Out of 12 crystals of space group Cmmm, we want the one with a Young's modulus of 82.5 GPa, within 7.0 GPa. Candidates are calculated in turn with SevenNet-0, using SevenNet. Earlier calculations give the formation energy of each candidate. The table below lists them.

```
candidate   formation energy (eV/atom)
Mo5B6                           -0.562
TaSeO                           -1.582
BaSrPb2O6                       -1.727
SiGe2SnO8                       -1.850
ZrGeO4                          -2.432
LaNiHgSi                        -0.512
Nb2CuRu                          0.038
ThWB4                           -0.609
Al4CoNiIr2                      -0.804
GeSnO4                          -1.637
VFeNi6                          -0.130
ZrGe2SnO8                       -2.017
```

Earlier results for crystals of space group Cmmm show that those with a higher formation energy mostly have a lower Young's modulus. We use this to choose the next candidate.

1. Starting with ThWB4, we get 192.3 GPa.
2. Above the target, so a higher formation energy is next: Nb2CuRu with 0.038 eV/atom. Result: 81.7 GPa.

That is close enough to 82.5 GPa. This crystal is the answer, and the search took two runs.